Calculations with PBEsol in the unnamed code are used to find, among 14 crystals that contain aluminium, one with a mean nearest-neighbour distance of 2.549 Å within 0.030 Å. Each calculation treats a single candidate. Known values of the mean atomic mass for the candidates are as follows.

```json
[
  {"candidate": "Zr2AlN", "structure": "P6_3/mmc", "mean atomic mass (u)": 56},
  {"candidate": "Al3CoCuPt", "structure": "P4mm", "mean atomic mass (u)": 66},
  {"candidate": "GaAlSb2", "structure": "P4/mmm", "mean atomic mass (u)": 85},
  {"candidate": "ScAlN2", "structure": "R3m", "mean atomic mass (u)": 25},
  {"candidate": "MnAl3", "structure": "Cu3Au type", "mean atomic mass (u)": 34},
  {"candidate": "Ti2Al2RhIrRu2", "structure": "I4mm", "mean atomic mass (u)": 81},
  {"candidate": "Li3AlGa2Se3S3", "structure": "Cm", "mean atomic mass (u)": 43},
  {"candidate": "ScAl2BiO6", "structure": "R3", "mean atomic mass (u)": 40},
  {"candidate": "ScAlIn4As6", "structure": "P3m1", "mean atomic mass (u)": 82},
  {"candidate": "AlGa2In3Sb6", "structure": "C2", "mean atomic mass (u)": 103},
  {"candidate": "Al5GaP6", "structure": "Cm", "mean atomic mass (u)": 33},
  {"candidate": "SrAlGaGe2O8", "structure": "P3", "mean atomic mass (u)": 35},
  {"candidate": "TiAl2W5", "structure": "P-4m2", "mean atomic mass (u)": 128},
  {"candidate": "ScAlGa4In2S12", "structure": "P1", "mean atomic mass (u)": 48}
]
```

The selection relies on a trend found earlier for crystals that contain aluminium: a higher mean atomic mass mostly accompanies a larger mean nearest-neighbour distance.

Starting with SrAlGaGe2O8, one obtains 1.806 Å. Since the value is too low, the search moves to a higher mean atomic mass and takes AlGa2In3Sb6 (103 u), which yields 2.706 Å. Joining the two most recent results by a straight line indicates a mean atomic mass of about 91 u. Among those left, GaAlSb2 (85 u) lies nearest and gives 2.837 Å. Contrary to expectation, the calculation for GaAlSb2 moves the result away from the target. The mean atomic mass is therefore not decisive by itself. The search is continued. Being above the target, the result points to a crystal with a lower mean atomic mass. For Zr2AlN, with 56 u, the calculation gives 2.428 Å. A linear estimate from the last two results puts the target near a mean atomic mass of 65 u. The closest remaining candidate is Al3CoCuPt, with 66 u, which yields 2.528 Å. Since this crystal matches the target of 2.549 Å, the search concludes with it.